Which of 10 crystals with the rock-salt structure has a band gap of 5.2 eV, to within 0.3 eV? We calculate the band gap one candidate at a time with vdW-DF-cx in SIESTA.

Each candidate's mean atomic mass is available in advance, as listed below.

| candidate | mean atomic mass (u) |
|---|---|
| LaP | 84.94 |
| CsH | 66.96 |
| RbCl | 60.46 |
| KF | 29.05 |
| KCl | 37.27 |
| LaSb | 130.34 |
| BaS | 84.70 |
| KI | 83.00 |
| KBr | 59.50 |
| LiCl | 21.20 |

Earlier results for crystals with the rock-salt structure show that those with a higher mean atomic mass mostly have a smaller band gap. This guides the choice of candidates.

The first candidate is BaS, and its band gap comes out as 2.1 eV.

Since the value is too low, we move to KCl, which has a lower mean atomic mass (37.27 u). The result is 5.3 eV.

This is the crystal we were after, which ends the search after two runs.